Which of these 9 films that contain phosphorus has an ionisation energy of 4.88 eV, give or take 0.08 eV? We work through them one by one with AM05 runs in SIESTA. All geometries had been relaxed with r2SCAN before this step.

From earlier calculations we already know the band gap for every candidate. Here they are:

```
candidate         crystal structure    film  band gap (eV)
Al4GaAsP4(11-20)                R3m   5.8 Å           0.36
BP(110)                 zinc blende   6.4 Å           0.53
Al2InPN2(11-20)                P3m1   6.9 Å           0.60
OsP2(010)                      Pnnm  14.7 Å           0.54
Ga2InP3(10-10)               P6_3mc  10.2 Å           1.12
Ca2PI(11-20)                   R-3m  12.9 Å           1.55
BaZn2P2(100)                 I4/mmm   4.0 Å           1.23
ZnSiAsP(010)                     Cc   7.7 Å           0.78
AlGa4P5(11-20)                  R3m   5.8 Å           0.45
```

Earlier results for films that contain phosphorus show that those with a larger band gap mostly have a lower ionisation energy, which helps pick the next candidate. Starting with BaZn2P2(100): 3.31 eV. Below target. Next is AlGa4P5(11-20), with a smaller band gap (0.45 eV). Result: 5.36 eV. A straight line through the last two results puts the target at a band gap of about 0.63 eV. Of those left, Al2InPN2(11-20) (0.60 eV) is closest, and it gives 4.82 eV. So this crystal is the one the search was after. Done after three runs.